Among 10 sheets that contain mercury, one is sought whose ionisation energy equals 6.811 eV within 0.080 eV. Each candidate is calculated in turn with HSE06@PBE in GPAW. Structural relaxation was done separately, with PBE+D3(BJ), before the properties were calculated. Values of the band gap for the candidates are known from earlier calculations and are collected below.

| candidate | form | band gap (eV) |
|---|---|---|
| HgSnSe2 | 3 layers | 1.2 |
| HgSO4 | single layer | 4.1 |
| MgHgI4 | 2 layers | 2.7 |
| Cd2HgCl6 | single layer | 4.2 |
| Cd3HgBr3Cl5 | single layer | 3.9 |
| CdHgBr4 | 2 layers | 3.1 |
| Hg2GeO4 | single layer | 4.1 |
| Hg2SiO4 | 2 layers | 4.3 |
| Hg3B2O6 | 2 layers | 4.6 |
| HgSbS3 | single layer | 2.2 |

Earlier results for sheets that contain mercury indicate that the band gap and the ionisation energy mostly rise together. Candidates with a larger band gap are therefore expected to have a higher ionisation energy.

The search begins with Hg3B2O6, and the calculation gives 7.906 eV.

The value exceeds the target. The next choice is CdHgBr4, which has a smaller band gap of 3.1 eV, and the calculation gives 7.736 eV.

Since the result is above the target, a crystal with a smaller band gap is chosen next. This is HgSbS3, whose band gap is 2.2 eV, and its result is 6.845 eV.

This crystal meets the target of 6.811 eV within the tolerance, and the search ends after three runs.